Goal: find which of 9 crystals of space group Cmcm has a Young's modulus of 184 GPa, within 4 GPa. We calculate the Young's modulus one candidate at a time with SevenNet-0 in SevenNet 0.13.0. The table below gives the volume per atom of each candidate, taken from earlier calculations.

| candidate | volume per atom (Å³) |
|---|---|
| CoCu2Sn | 13.9 |
| MgWO4 | 14.0 |
| TiAl2O5 | 10.5 |
| VAsO4 | 12.5 |
| LiTaO3 | 14.6 |
| AsPO4 | 12.7 |
| MgGe2O5 | 11.0 |
| MgMoO4 | 13.9 |
| TiVO4 | 12.5 |

Among crystals of space group Cmcm, a larger volume per atom mostly goes with a lower Young's modulus in earlier results. We use that to guide the choice.

First candidate: AsPO4, with a Young's modulus of 99 GPa. Too low, so we chose TiAl2O5, with a smaller volume per atom of 10.5 Å³. It gives 220 GPa. From a straight line through the last two results, we'd want a volume per atom near 11.2 Å³. MgGe2O5 comes nearest (11.0 Å³) and gives 183 GPa. That matches 184 GPa within the tolerance, so this is our crystal.